Using GFN1-xTB in tblite, we look for the strain along [100] under uniaxial stress that brings the volume per atom of Ge9Sn (Imm2) to 25.173 Å³, within 0.009 Å³. Here the calculation accepts only a few settings, namely 0, +0.75, +1.5 and +2.25 %.

At 0 %, our first run yields 24.991 Å³. The value so far is too low. Since stretching a crystal usually gives it more volume, we move to +1.5 %, which gives 25.117 Å³. The last two runs, joined by a straight line, put the target at about +2.17 %. We take +2.25 % as the nearest setting and find 25.174 Å³. This result meets the target within the tolerance, and the search ends.